Matching a desired minimum direct gap across crystals that contain arsenic

The question here is which of 8 crystals that contain arsenic has a minimum direct gap of 2.41 eV, within 0.04 eV, with the minimum direct gap calculated for one candidate at a time at the rMGGAC level in VASP 6.6.1. Before these calculations, all structures were relaxed using r2SCAN.

The table below gives the mean atomic mass of each candidate, which is known beforehand.

| candidate | structure | mean atomic mass (u) |
|---|---|---|
| SrAsH | R3m | 55 |
| CsZnAs | P-6m2 | 91 |
| AlIn2As3 | P3m1 | 80 |
| AlAs | zinc blende | 51 |
| In4SbAsP2 | I-42m | 90 |
| Ga4SbAsP2 | I-42m | 67 |
| NaSrAs | half-Heusler | 62 |
| BeAl2SiAs4 | I-42m | 49 |

Among crystals that contain arsenic, earlier results indicate that a higher mean atomic mass mostly goes together with a smaller minimum direct gap, which served as a guide in selecting the next candidate.

Calculated first, CsZnAs has a minimum direct gap of 1.44 eV.

Too low a result leads next to NaSrAs, whose mean atomic mass of 62 u is lower, and the calculation gives 2.39 eV.

This crystal is therefore the one that was sought, and the search ended there.